Share of Cd replaced by Zn as a means of setting the lattice parameter a of CdTe (zinc blende)

For CdTe (zinc blende), the question is which share of Cd replaced by Zn brings the lattice parameter a to 6.14 Å, within 0.02 Å. This is answered by calculations with LDA in CP2K. Runs are limited to 0, 25, 50, 75 and 100 %, and no intermediate settings are available.

Starting at 25 %, we obtain 6.34 Å. As the result is too high and the direction of change is not yet known, a second calculation follows at 50 %. It yields 6.24 Å. A linear estimate from the last two results places the target near 75 %. We therefore run at 75 %, the closest available setting, and obtain 6.13 Å. The deviation from the target is now within the tolerance. In all, three runs were made.